This section determines, by SCAN calculations in VASP, the biaxial strain in the (110) plane that brings the mean nearest-neighbour distance of LaAlO3 (cubic perovskite) to 2.0022 Å within 0.0030 Å. Calculations are available only at the following settings: -3, -1.5, 0, +1.5 and +3 %.

The first run, at 0 %, gives 2.0458 Å. The current result is too high, and stretching a crystal usually moves its atoms apart. The search therefore moves to −1.5 %. Result: 2.0238 Å.

A straight line through the two most recent runs puts the target at roughly −3.0 %. The next run uses −3 %, the closest possible setting, and yields 2.0022 Å. With this result the target of 2.0022 Å is reached within the tolerance, and the search stops.

Every run from the preceding description appears in the table below, in sequence.

```
strain (%)  mean nearest-neighbour distance (Å)
0                                        2.0458
−1.5                                     2.0238
−3                                       2.0022
```